Selection by Young's modulus from crystals of space group P4mm that contain indium

This entry searches 8 crystals of space group P4mm that contain indium for a Young's modulus of 72.4 GPa within 9.0 GPa, calculating one candidate at a time by MACE-MPA-0 in MACE 0.3.16. From earlier calculations, the candidates have the volumes per atom shown here.

```
candidate,volume per atom (Å³)
InCu9SnSb,14.542
AlInCoRu,14.427
YSc2InN4,12.819
YSc4InN6,12.408
ZnInCdNi,17.307
ZnInCdPt,18.765
Mn2AlGaIn2,18.036
Mn3In2Ru3C2,13.359
```

In earlier results for crystals of space group P4mm that contain indium, crystals with a larger volume per atom mostly had a lower Young's modulus. I rely on this when picking the next candidate.

YSc2InN4 comes first and gives 282.3 GPa. To bring the value down I take Mn2AlGaIn2, whose volume per atom of 18.036 Å³ is larger. It yields 69.7 GPa. This crystal fits 72.4 GPa, and it ends the search after two runs.